Which of 12 crystals that contain indium has a Young's modulus of 102.7 GPa, within 8.0 GPa? This is answered by calculating the Young's modulus of one candidate at a time, with optB88-vdW in SIESTA.

The table below lists the mean nearest-neighbour distance of each candidate, taken from earlier calculations.

| candidate | structure | mean nearest-neighbour distance (Å) |
|---|---|---|
| InAs | zinc blende | 2.69 |
| InAlN2 | P-4m2 | 2.00 |
| Mg2InAgSe4 | I-42m | 2.61 |
| In4Sb3P | P-43m | 2.74 |
| Al3InN4 | P-43m | 1.96 |
| InBSbP | R3m | 2.23 |
| GaInS2 | P-6m2 | 2.49 |
| Y2InN3 | P-3m1 | 2.41 |
| In2SeS | R3m | 2.65 |
| GaInSb2 | P-4m2 | 2.76 |
| Sc2AlInN4 | Cmmm | 2.19 |
| InCuBr4 | C2/m | 2.71 |

Within crystals that contain indium, previous results show an opposite trend between the two properties: as the mean nearest-neighbour distance increases, the Young's modulus mostly decreases. The next candidate is chosen with this in mind. The search starts with InCuBr4, whose Young's modulus turns out to be 24.9 GPa. To bring the result up, the search picks a crystal with a smaller mean nearest-neighbour distance: GaInS2 (2.49 Å). It gives 50.2 GPa. By a linear estimate from the last two results, the target corresponds to a mean nearest-neighbour distance near 2.03 Å. The closest remaining candidate is InAlN2 (2.00 Å), which yields 190.4 GPa. Drawing a straight line through the last two points gives a mean nearest-neighbour distance of roughly 2.31 Å for the target, and the nearest remaining candidate, InBSbP (2.23 Å), yields 105.6 GPa. This is the crystal that was looked for, found after four runs.